Calculations with PBEsol, run in CP2K, can tell us at which biaxial strain in the (001) plane the minimum direct gap of LiBO2 (P2_1/c) comes to 5.443 eV, within a tolerance of 0.010 eV. The crystal structures used here had been relaxed beforehand with a different method, r2SCAN. Only the following settings can be computed: -1.5, -1, -0.5 and 0 %.

The first run, at -0.5 %, gives 5.567 eV.

Since the result lies above the target and one run says nothing about the trend, a second run follows at -1.5 %. The result is 5.447 eV. This is close enough to the target of 5.443 eV, so the search stops after two runs.